The target is a maximum zone-centre phonon frequency without LO shift of 844 cm⁻¹ for Sr2TaGaO6 (I4/m), within 2 cm⁻¹. I varied the strain along [001] under uniaxial stress and calculated each setting with PBEsol in VASP 6.6.1. At the moment the only settings I can compute are -3, -2, -1 and 0 %.

Starting at 0 %, I got 836 cm⁻¹. My first run sat at the very end of the available settings. Its value came out too low. So the search can only move in one direction. I ran -1 % next. The result is 845 cm⁻¹. This one is within the tolerance. The search is finished.